Calculations with PBE in VASP are used to identify the biaxial strain in the (001) plane that brings the density of CoSi2 (fluorite) to 4.88 g/cm³, within 0.01 g/cm³. For this purpose, computations are limited to the values -1.2, 0, +1.2 and +2.4 %.

An initial calculation at 0 % yields 4.97 g/cm³. The result so far is too high. The relation that stretching a crystal usually lowers its density determines the side on which the search continues, and the calculation at +2.4 % yields 4.88 g/cm³. The result is therefore close enough to the target of 4.88 g/cm³, and the search ends after two runs.